This search targets a band gap of 0.94 eV (within 0.02 eV) for Si2Ge (I-4m2), varying the share of Ge replaced by Sn. All runs use GLLB-SC in GPAW 26.7.0. All structures had been relaxed with r2SCAN before these calculations. Runs can be performed at 0, 25, 50, 75 and 100 %, but not at any intermediate setting.

Our first run is at 25 % and gives 0.81 eV. That is below the target. A second run, at 75 %, gives 0.65 eV and shows the direction. Since the value moved away from the target, we turn to 0 %, which yields 0.95 eV. This matches the target of 0.94 eV within the tolerance, so the search ends. To hit 0.94 eV exactly, interpolation suggests a setting of about 1.8 %.